The question is this. At which biaxial strain in the (0001) plane does the density of Nb3Al2Mo3 (R32) reach 8.18 g/cm³, within 0.02 g/cm³? We answer it with calculations using PBEsol in VASP. Runs can only be made at -2, -1, 0, +1 and +2 %.

We start at 0 %. The result is 8.10 g/cm³. Here the result is too low. Since stretching a crystal usually lowers its density, we can tell where to look rather than guess. The next run uses −1 %, and it yields 8.19 g/cm³. This meets the target of 8.18 g/cm³ within the tolerance. The search took two runs.